For 11 crystals that contain zinc, the band gap is computed one by one with LDA using SIESTA, until a value of 0.61 eV within 0.10 eV is found.

The mean nearest-neighbour distance of each candidate is known from earlier calculations and is listed in the following table.

| candidate | structure | mean nearest-neighbour distance (Å) |
|---|---|---|
| CaZn4Cu | Cmmm | 2.58 |
| Zn3CuSn2 | Pmm2 | 2.56 |
| Zn4SnTe4Se | P4mm | 2.71 |
| Zn2Si | antifluorite | 2.49 |
| Zn3HgPbS5 | R3m | 2.40 |
| Mg3Zn3Se5S | Cm | 2.43 |
| ZnAl2Ga2CdO8 | Imm2 | 1.94 |
| Mg5ZnO6 | C2/m | 2.09 |
| MgZnSe2 | P6_3mc | 2.47 |
| Zn2HgS3 | R3m | 2.35 |
| ZnGeN2 | P3m1 | 1.87 |

The choice is guided by earlier results for crystals that contain zinc, in which the band gap is mostly smaller where the mean nearest-neighbour distance is larger.

The search is begun with ZnAl2Ga2CdO8, for which 2.72 eV is obtained.

Too high a value calls for a larger mean nearest-neighbour distance, and Zn2HgS3, with 2.35 Å, is calculated next, yielding 0.78 eV.

A straight line through the last two results puts the target at a mean nearest-neighbour distance of about 2.39 Å. Of the remaining candidates, Zn3HgPbS5 comes nearest (2.40 Å) and gives 0.58 eV.

The crystal looked for is thus identified, its result matching the target of 0.61 eV.